Which of the crystals that contain aluminium has the wanted formation energy?

In this part we want to find which of 11 crystals that contain aluminium has a formation energy of −1.085 eV/atom, within 0.100 eV/atom. The formation energy is calculated for one candidate at a time with MACE-MPA-0 in MACE. Here are the volumes per atom of all the candidates, as found in earlier calculations.

```
candidate           volume per atom (Å³)
AlGaW6 (Pm-3)                      15.54
Al2RhIr (Heusler)                  13.59
Al2SiO5 (P-1)                       9.52
TiNbAl6 (C2/m)                     15.51
AlCuAg2 (I-4m2)                    15.60
YAl2GaN4 (Cm)                      12.77
AlAgSeS (R3m)                      24.19
TaMn4Al8 (I4/mmm)                  14.04
La2YAl3O9 (P4/mmm)                 10.83
AlGa2BP4 (Cm)                      18.46
Al2Au2SeS3 (C2)                    22.27
```

Previous results for crystals that contain aluminium suggest that the volume per atom and the formation energy tend to rise together: a larger volume per atom mostly means a higher formation energy. We let this guide our choice.

First we calculated AlGa2BP4: −0.294 eV/atom.

This is too high, so next we tried a crystal with a smaller volume per atom: TiNbAl6, whose volume per atom is 15.51 Å³. It gives −0.419 eV/atom.

Since this is too high, the next candidate should have a smaller volume per atom. We chose Al2RhIr (13.59 Å³) and got −1.035 eV/atom.

This crystal fits the target of −1.085 eV/atom, and the search ends after three runs.